### Matching a specified shear modulus among crystals that contain indium

This search determines which of 9 crystals that contain indium reaches a shear modulus of 32.3 GPa within 3.0 GPa. The shear modulus is obtained with PBEsol in VASP, for one candidate per run.

Earlier calculations give the following values of mean nearest-neighbour distance for the candidates.

```
candidate,structure,mean nearest-neighbour distance (Å)
Sc2InBN4,P2/m,1.7581
AlGa3InAs5,Imm2,2.4762
AlGaInP3,Imm2,2.3975
Y2ScInN4,R-3m,2.3388
In3Pd2,P-3m1,2.7406
Al2GaInSb4,Pmm2,2.6760
ZnIn2Se2S2,Cmm2,2.4149
In3AsP2,P-4m2,2.5660
In2B3N5,Imm2,1.6903
```

Selection rule, valid for crystals that contain indium: a larger mean nearest-neighbour distance mostly indicates a lower shear modulus, according to earlier results.

For Sc2InBN4, the first crystal calculated, the shear modulus comes out as 59.8 GPa. The value is too high. Y2ScInN4, with its larger mean nearest-neighbour distance of 2.3388 Å, is calculated next and yields 108.6 GPa. The result for Y2ScInN4 moved away from the target, contrary to the rule of thumb. Mean nearest-neighbour distance therefore does not determine the outcome alone. The search continues. Since the value exceeds the target, the search moves to a larger mean nearest-neighbour distance. Al2GaInSb4, at 2.6760 Å, gives 27.1 GPa. The value is too low. In3AsP2, with its smaller mean nearest-neighbour distance of 2.5660 Å, is calculated next and yields 30.4 GPa. This crystal meets the criterion, which concludes the search.